The strain along [010] under uniaxial stress is sought at which HfO2 (Pnma) has a band gap of 4.72 eV, within 0.02 eV, using calculations with HSEsol in the unnamed plane-wave code. Structural relaxation had been carried out separately, with r2SCAN. No settings other than -3, -2, -1 and 0 % were accessible to the calculations.

The first run, at 0 %, gives 4.89 eV. The value from the first run, made at an extreme setting, exceeds the target. With the search thus confined to one side, -1 % follows and gives 4.76 eV.

Since the last step fell short in the right direction, the next run goes on to -3 % and gives 4.51 eV. The results at -3 % and -1 % bracket the target. A run at -2 %, between the two, gives 4.64 eV. The search ends without a match. The settings -2 % and -1 % are neighbours whose results bracket the target of 4.72 eV, though both miss the tolerance. The closest result is that of -1 %, at 4.76 eV, and a linear estimate puts the target at about -1.3 %.

All runs are collected in the table below, in chronological order.

| strain (%) | band gap (eV) |
|---|---|
| 0 | 4.89 |
| -1 | 4.76 |
| -3 | 4.51 |
| -2 | 4.64 |